### Solution: choosing one of the crystals that contain nitrogen by its effective electron mass

I search 8 crystals that contain nitrogen for an effective electron mass of 1.5 mₑ, allowing 0.1 mₑ. One candidate at a time, I compute the effective electron mass with HSE06+D3(BJ) in the unnamed plane-wave code. The structures used here had already been relaxed with r2SCAN+D3(BJ).

From earlier calculations, the candidates have the following minimum direct gaps.

| candidate | structure | minimum direct gap (eV) |
|---|---|---|
| PtH12C12N2Cl4 | P-1 | 2.029 |
| AuC2N3 | Cmcm | 3.168 |
| PdH12C12N2Cl4 | P-1 | 2.422 |
| H4C9SN2 | C2/m | 1.704 |
| AgC2N3 | Cmcm | 4.419 |
| H3C4S2NO | P-1 | 1.906 |
| NiH12C12N2Cl4 | P-1 | 2.336 |
| CuC2N3 | Cmcm | 3.655 |

In earlier results for crystals that contain nitrogen, the effective electron mass is mostly smaller when the minimum direct gap is larger. This tells me which candidate to try.

My first choice is NiH12C12N2Cl4, which gives 1.1 mₑ. To bring the value up I need a smaller minimum direct gap, so I calculate H4C9SN2 (1.704 eV) and find 1.5 mₑ. That matches the target of 1.5 mₑ within the tolerance, so I stop here.